At which pressure does the lattice parameter c of NaLaHf2O6 (P4/mmm) come to 8.191 Å, within 0.006 Å? Calculations with MACE-MPA-0 in MACE 0.3.16 answer this. Runs are available only at the following settings: 0, 3, 6 and 9 GPa.

The first run, at 0 GPa, gives 8.304 Å. The value so far is too high. Since pressure usually shortens the lattice parameters, the next setting to try is 3 GPa, and it gives 8.264 Å. A linear estimate based on the last two runs suggests 8.5 GPa. Since 9 GPa is the nearest setting available, that is where the next run goes. It gives 8.192 Å. This is close enough to 8.191 Å, so no further runs are needed.